Among 13 point defects in crystals that contain zirconium, one is sought whose defect formation energy equals 16.76 eV to within 0.60 eV. Candidates are calculated one by one with PET-OMat-S+D3(BJ) in UPET 0.3.1. Earlier calculations give the outward shift of the neighbours for every candidate. The values are as follows.

| candidate | crystal structure | defect | mean outward shift of neighbours (Å) |
|---|---|---|---|
| ZrSiS | P4/nmm | S-on-Si antisite, cell of 24 atoms | 0.0 |
| ZrGeO4 | Cmmm | Zr-on-Ge antisite, cell of 24 atoms | 0.1 |
| ZrHf3S8 | C2/m | Hf vacancy (site 2 of 2), cell of 23 atoms | 0.0 |
| CeZrS2O2 | R3m | Ce vacancy, cell of 23 atoms | 0.1 |
| ZrHf2TiO8 | C2/m | Hf vacancy, cell of 35 atoms | 0.2 |
| ZrSn4S10 | P-3m1 | S vacancy (site 3 of 5), cell of 44 atoms | 0.0 |
| ZrBeSi | Cmcm | Be-on-Si antisite, +0.75% biaxial strain in the (10-10) plane, cell of 24 atoms | -0.1 |
| Zr2Hf2SnS10 | P-3m1 | Sn-on-Zr antisite, cell of 45 atoms | 0.0 |
| ZrS2 | CdI2 type | S-on-Zr antisite, −4.5% biaxial strain in the (0001) plane, cell of 27 atoms | -0.1 |
| ZrHf3SeS7 | Cm | Hf vacancy (site 3 of 3), cell of 23 atoms | 0.0 |
| ZrHfO4 | P2_1/m | Zr vacancy, cell of 23 atoms | 0.2 |
| Mg4ZrHfO8 | C2/m | Hf-on-Mg antisite (6-fold site), cell of 28 atoms | 0.0 |
| ZrHfSi2O8 | I-4 | Si vacancy (site 1 of 2), cell of 23 atoms | 0.2 |

Previous results for point defects in crystals that contain zirconium relate the two properties. Those with a larger outward shift of the neighbours mostly have a higher defect formation energy, and this directs the choice.

The first candidate is the S vacancy in ZrSn4S10. Its defect formation energy comes out as 1.72 eV. To raise the value, a candidate with a larger outward shift of the neighbours is taken: the Hf vacancy in ZrHf2TiO8, at 0.2 Å. The result is 16.99 eV. This is the crystal sought. The search ends after two runs.